I search for the biaxial strain in the (0001) plane at which the density of AlGa2In2Sb5 (R3m) comes to 5.24 g/cm³, accepting a deviation of 0.01 g/cm³. Each run is an r2SCAN calculation in the unnamed plane-wave code. Only the following settings can be computed: -0.75, 0, +0.75 and +1.5 %.

A first run at 0 % yields 5.30 g/cm³.

With the value too high, I use the fact that stretching a crystal usually lowers its density and pick +1.5 % next. This gives 5.18 g/cm³.

A linear estimate from the last two runs puts the target at about +0.75 %. I use the nearest setting, +0.75 %, and obtain 5.24 g/cm³.

With this I have met the target of 5.24 g/cm³ after three runs.

For reference, here are all the runs described above, in the order they were carried out.

| strain (%) | density (g/cm³) |
|---|---|
| 0 | 5.30 |
| 1.5 | 5.18 |
| 0.75 | 5.24 |